Our task is to find, among 11 crystals that contain hydrogen, a crystal whose band gap is 7.8 eV, within 0.2 eV. We use PBE+D3(BJ) in VASP 6.6.1 and calculate one candidate after another. Here is the mean atomic mass of each candidate, which is already known:

| candidate | mean atomic mass (u) |
|---|---|
| H14C4N10Cl2O (P1) | 9.3 |
| CdH4C4N2Cl2 (C2/m) | 20.3 |
| H22CO11 (P1) | 6.2 |
| H2C2O (P2_1) | 8.4 |
| H4C (I-43m) | 3.2 |
| Sn8HSe8 (F-43m) | 93.1 |
| H12C4Cl3 (P1) | 8.8 |
| ZnGaSiH (P3m1) | 41.0 |
| H8SO6 (P1) | 9.1 |
| SnH3 (R-3m) | 30.4 |
| ZrHSe2 (P-3m1) | 62.5 |

We can use a trend seen in earlier results for crystals that contain hydrogen. Those with a higher mean atomic mass mostly have a smaller band gap, which tells us where to look.

We begin with ZrHSe2, and the result is 0.0 eV.

To bring the value up, we go to a crystal with a lower mean atomic mass: H4C, at 3.2 u. This gives 7.8 eV.

This is the one we were after, with the target of 7.8 eV met, and the search ends after two runs.